Target: an effective hole mass of 1.158 mₑ, within 0.050 mₑ. Candidates: 12 crystals of three elements. Method: vdW-DF-cx in SIESTA, one candidate per run. The crystal structures had been relaxed with PBE before these calculations. Values of minimum direct gap for each candidate, from earlier calculations, are listed below.

| candidate | minimum direct gap (eV) |
|---|---|
| ZrHf3O8 (P2/m) | 3.58 |
| ScAlN2 (C2/m) | 1.18 |
| Ga3AlN4 (Pc) | 2.28 |
| ScInN2 (R-3m) | 1.38 |
| Al4InSb5 (Imm2) | 0.87 |
| Zr3HfSe8 (P-4m2) | 0.41 |
| Si2GeN4 (Pm) | 3.48 |
| MgZn5O6 (R3) | 1.22 |
| Ge3SnO8 (Immm) | 0.60 |
| Sc5InN6 (Cmmm) | 0.50 |
| TiGe3O8 (Immm) | 1.45 |
| AlGa2N3 (Cc) | 2.39 |

Earlier results show that effective hole masses of crystals of three elements mostly rise with their minimum direct gaps. The choice of candidates follows this.

The first candidate is MgZn5O6. Its effective hole mass comes out as 0.582 mₑ. Below target. Next is Ga3AlN4, with a larger minimum direct gap (2.28 eV). Result: 0.469 mₑ. The result for Ga3AlN4 does not follow the trend in minimum direct gap. The search is continued with this in mind. Since the value is below the target, Si2GeN4 is chosen next for its larger minimum direct gap of 3.48 eV. It yields 1.191 mₑ. This crystal is the one sought, and the search ends.